**Volume per atom of Ni (fcc) as a function of share of Ni replaced by Ru**

Calculations with PBEsol in VASP 6.6.1 are used to locate the share of Ni replaced by Ru at which the volume per atom of Ni (fcc) equals 13.325 Å³ to within 0.200 Å³. Runs are available only at 0, 50, 75 and 100 %.

The search starts at 75 %, where the value is 12.680 Å³. This is too low, and one run does not show which way to go, so a second run is made at 100 %. It gives 13.375 Å³. The value falls inside the tolerance, and the search ends here.